Here the target is a volume per atom of 10.498 Å³ for ZnGeO3 (R-3), within 0.030 Å³, and the quantity we vary is the biaxial strain in the (0001) plane. Calculations are done with PET-OMat-S in UPET 0.3.1. Keep in mind that calculations are available only at -2.4, -1.2, 0, +1.2 and +2.4 %, so the answer has to be one of these settings.

Starting at 0 %, we find 10.339 Å³. So far the result is too low. Recall that stretching a crystal usually gives it more volume. Following that, we try +1.2 % next and obtain 10.502 Å³. This is within the tolerance, so the search stops here. An interpolation between the calculated points puts the exact value of 10.498 Å³ at roughly +1.17 %.